Using HSE06 in VASP, I calculated the reflectance at 589 nm for one candidate at a time, to find which of 15 crystals that contain tin reaches 16.86 % within 0.80 %. The table below lists the minimum direct gap of each candidate, as known from earlier calculations.

\begin{tabular}{lrr}
\hline
candidate & structure & minimum direct gap (eV) \\
\hline
Mg4ZnSnO6 & P-3m1 & 1.458 \\
Ba2SnO4 & I4/mmm & 4.790 \\
Ba3SnO4 & Amm2 & 3.233 \\
ZnSnP2 & I-42d & 1.713 \\
ZrSnPb2O6 & P4/mmm & 3.586 \\
MgSn2SeS2 & I4/mmm & 1.118 \\
Mg2SiSnAs4 & I-4 & 1.911 \\
Sr2ZrSnO6 & P4/mmm & 4.816 \\
GeSnO4 & I-4 & 4.954 \\
SrSnO3 & I4/mcm & 3.522 \\
GeSnO3 & cubic perovskite & 3.533 \\
SiSn6O8 & F-43m & 2.612 \\
SrSnO3 & Imma & 3.551 \\
ZrGe2SnO6 & P4/mmm & 2.847 \\
Si5SnN8 & Pm & 4.832 \\
\hline
\end{tabular}

Earlier results for crystals that contain tin show that those with a larger minimum direct gap mostly have a lower reflectance at 589 nm. I used this to guide the choice of candidates.

For ZrSnPb2O6, the first candidate, the result was 15.60 %. As the value was too low, I moved to GeSnO3, whose minimum direct gap of 3.533 eV is smaller. It gave 17.33 %. This is the crystal I was looking for, so the search ends here.